We want to know the strain along [100] under uniaxial stress for which the Drude plasma energy of Pt2Si (I4/mmm) comes to 7.282 eV within 0.008 eV. Calculations with PBEsol, carried out in Quantum ESPRESSO, will tell us. For this task, the runs have been set up at 0, +0.75, +1.5 and +2.25 % and at no other settings.

The first calculation, at +2.25 %, yields 7.110 eV. Run one took an extreme setting and fell short. Settings on one side are all that is left. Trying +1.5 % gives 7.188 eV. If we draw a straight line through the two most recent results, it meets the target near +0.60 %. We therefore run at +0.75 %, the closest setting we can use, and get 7.244 eV. Fitting a straight line through the last two runs, we expect the target at about +0.24 %, so the next run is at 0 %, the nearest possible setting. It gives 7.277 eV. That is close enough to the target of 7.282 eV, and the search stops after four runs.

The following table gathers the runs just described, keeping the order in which they were done.

```
strain (%),Drude plasma energy (eV)
2.25,7.110
1.5,7.188
0.75,7.244
0,7.277
```